**Strain along [001] under uniaxial stress as a means to set the transverse strain of ZrNiSi2 (Pmn2_1)**

The question is at which strain along [001] under uniaxial stress the transverse strain of ZrNiSi2 (Pmn2_1) reaches −0.78 %, within 0.09 %. Calculations with PET-OMat-S in UPET answer it. Values can be obtained at -3, -1.5, +1.5 and +3 %, but not in between.

The search starts at −1.5 %. This gives 0.44 %.
The next run uses +3 % and gives −0.83 %. This choice follows from the last result, which was too high, and from the fact that a crystal that is stretched in one direction usually shrinks across it.
This lies close enough to the target of −0.78 %. The search stops after two runs.